The task is to find, among 10 crystals of four elements, a crystal with a maximum zone-centre phonon frequency without LO shift of 159 cm⁻¹ to within 20 cm⁻¹. Each candidate is calculated in turn with LDA in GPAW 26.7.0. Earlier calculations provide the volume per atom for every candidate, as summarised below.

```
candidate           volume per atom (Å³)
PdPtSe2S2 (P2_1/c)                 19.84
Al2BAs2P (I-4m2)                   18.45
CdSnTeSe (P3m1)                    31.39
ZnIn2Se2S2 (Cmm2)                  23.89
SrScGeH (P-6m2)                    19.52
Ca2ScTaO6 (P4/mmm)                 12.37
InBPN (P-6m2)                      16.43
CaZnSbF (P4/nmm)                   18.53
GaTlAsP (Pmm2)                     24.18
CrAgTeSe (R3m)                     21.44
```

Among crystals of four elements, a larger volume per atom has mostly gone with a lower maximum zone-centre phonon frequency without LO shift in earlier results, which helped direct the search.

The first candidate is Al2BAs2P, whose maximum zone-centre phonon frequency without LO shift comes out as 599 cm⁻¹. The result is above the target, so GaTlAsP, with a larger volume per atom of 24.18 Å³, is calculated next and gives 330 cm⁻¹. With the result too high, the search moves to CdSnTeSe, whose volume per atom of 31.39 Å³ is larger, and obtains 162 cm⁻¹. That places it within the tolerance, and the search concludes after three runs.